Finding a suitable Debye temperature among crystals that contain cadmium

This example shows how to search 11 crystals that contain cadmium for a Debye temperature of 294.6 K, to within 5.0 K, by calculating the Debye temperature of one candidate at a time with Stillinger-Weber in LAMMPS.

Earlier calculations provide the following values of the volume per atom for the candidates.

```json
[
  {"candidate": "Cd5HgSeS5 (Cm)", "volume per atom (Å³)": 25.4},
  {"candidate": "ZnCd4Te4Se (R3m)", "volume per atom (Å³)": 31.5},
  {"candidate": "ZnCd2Hg3Te6 (P1)", "volume per atom (Å³)": 32.8},
  {"candidate": "ZnCd4HgS6 (Pm)", "volume per atom (Å³)": 24.0},
  {"candidate": "Zn6Cd6Te2SeS9 (P31m)", "volume per atom (Å³)": 23.9},
  {"candidate": "HgCdSe2 (Pmn2_1)", "volume per atom (Å³)": 27.9},
  {"candidate": "CdHgSeS (P3m1)", "volume per atom (Å³)": 26.4},
  {"candidate": "Zn2CdHgTe4 (I-4)", "volume per atom (Å³)": 31.0},
  {"candidate": "ZnCdHgSe3 (C222)", "volume per atom (Å³)": 26.1},
  {"candidate": "CdHgTeSe (P3m1)", "volume per atom (Å³)": 30.7},
  {"candidate": "ZnCdSe2 (I-42d)", "volume per atom (Å³)": 25.1}
]
```

Among crystals that contain cadmium, a larger volume per atom has mostly gone with a lower Debye temperature in earlier results, and this helps us decide what to try next.

First, ZnCdHgSe3: the calculation gives 220.2 K. That is too low, so we pick a crystal with a smaller volume per atom: Zn6Cd6Te2SeS9, whose volume per atom is 23.9 Å³. It gives 317.0 K. If we draw a straight line through the last two results, the target falls at a volume per atom of roughly 24.4 Å³. The closest remaining candidate is ZnCd4HgS6 (24.0 Å³), which gives 295.8 K. That is close enough to the target of 294.6 K, so the search ends with this crystal.